# The electronic permittivity of BaSr2Ti3O9 (P-3m1) as a function of biaxial strain in the (0001) plane

To pin down the biaxial strain in the (0001) plane at which BaSr2Ti3O9 (P-3m1) had an electronic permittivity of 6.517, within 0.004, a series of PBEsol runs was made in VASP 6.6.1. Only a fixed set of settings was available for the simulations: 0, +0.75, +1.5 and +2.25 %.

The initial run was made at 0 % and gave 6.505.
An extreme setting opened the search and produced a value below the target. The next step therefore went the only way left, to +1.5 %, where the result was 6.553.
The target lay between the results at 0 % and +1.5 %, so the next run was at +0.75 %, between them. It gave 6.526.
Although 6.517 fell between the values for 0 % and +0.75 %, neither was within the tolerance, and no setting lay between them. +0.75 % was the closer, giving 6.526. A straight-line estimate between the pair placed the target at about +0.43 %.